## The density of Ga2In3As2P3 (Cm) as a function of share of In replaced by Al

The goal is a density of 4.0 g/cm³ for Ga2In3As2P3 (Cm), within 0.1 g/cm³. We vary the share of In replaced by Al and calculate with PBE in the unnamed plane-wave code. Calculations are available only at 0, 33.3, 66.7 and 100 %.

Run one uses 33.3 % and gives 4.4 g/cm³.

The value lies above the target. A second run, at 0 %, gives 4.8 g/cm³ and shows the direction.

Drawing a straight line through the last two results points to about 67 %. At the nearest setting, 66.7 %, the result is 4.0 g/cm³.

The target is reached within the tolerance. In total, three runs were made.